The target is a volume per atom of 22.3 Å³ for GaAs (zinc blende), with a tolerance of 0.1 Å³. The setting varied is share of As replaced by P, and each point is calculated with PBE+D3(BJ) in SIESTA 5.4.2. Only 0, 25, 50, 75 and 100 % can be used as settings for the runs.

The search begins at 50 %, with a result of 21.9 Å³. The value is too low, but a single point gives no direction. At 100 % the result is 20.5 Å³. By a linear estimate, the target lies at about 36 %. The next run uses 25 %, the nearest available, and gives 22.6 Å³. No setting meets the target. Adjacent settings 25 % and 50 % give results on either side of 22.3 Å³, neither within the tolerance. With 22.6 Å³, 25 % is the closer of the two. A linear estimate between them places the target at about 36 %.